**Which share of Al replaced by In gives AlP (zinc blende) the wanted longitudinal speed of sound**

Runs with PET-OMat-S in UPET are used to locate the share of Al replaced by In at which the longitudinal speed of sound of AlP (zinc blende) equals 4.79 km/s, within 0.20 km/s. Only the following settings are open for runs: 0, 25, 50, 75 and 100 %.

The first calculation, at 0 %, yields 7.94 km/s. The starting setting was the end of the available range, and its value was too high. The search can move in one direction only. Next: 50 %, giving 5.80 km/s. The last two runs, joined by a straight line, put the target near 74 %. At 75 %, the nearest setting, the result is 5.17 km/s. From a linear estimate through the last two points, the target lies at about 90 %. The nearest setting available is 100 %, which gives 4.66 km/s. That meets the target 4.79 km/s within tolerance. Search stopped after four runs.